### Which of the crystals that contain magnesium has the formation energy we are after?

Which of 11 crystals that contain magnesium has a formation energy of -2.3394 eV/atom, to within 0.1000 eV/atom? We calculate the formation energy for one candidate at a time, using r2SCAN in the unnamed code. Here is the volume per atom of each candidate, as found in earlier calculations.

```
candidate	structure	volume per atom (Å³)
MgAg3	P6_3/mmc	17.47
Mg2InN	R-3m	16.94
MgSiSb2	I-42d	30.21
MgSiAsP	I2_12_12_1	22.07
MgCu2SiSe3S	Cm	21.03
MgNbAl2O6	R32	9.36
MgZn4S4O	Imm2	18.02
Mg2GeSnO6	R3	10.28
BaSr2MgGe2O8	P-3m1	13.90
MgRuSn4	I4/mcm	21.65
SrMg2As2	P-3m1	25.03
```

Earlier results for crystals that contain magnesium show that those with a larger volume per atom mostly have a higher formation energy. We use this to guide our choice.

First, MgAg3: the calculation gives -0.1226 eV/atom. The result is above the target, so the next candidate should have a smaller volume per atom. We choose MgNbAl2O6, with 9.36 Å³, and get -2.8483 eV/atom. If we draw a straight line through the last two results, the target falls at a volume per atom of roughly 10.87 Å³. The closest remaining candidate is Mg2GeSnO6 (10.28 Å³), which gives -2.2843 eV/atom. This is close enough, so this crystal is our answer after three runs.